The question here is at which biaxial strain in the (0001) plane the volume per atom of In3SbAsN (P3m1) reaches 26.36 Å³, to within 0.04 Å³. We answer it with r2SCAN calculations in the unnamed plane-wave code. Only the settings -0.8, 0, +0.8 and +1.6 % are available for runs.

The first run, at +0.8 %, gives 26.05 Å³. The value so far is too low. Since stretching a crystal usually gives it more volume, the next run moves to +1.6 %, which gives 26.33 Å³. This meets the target of 26.36 Å³ within the tolerance, so no further runs are needed.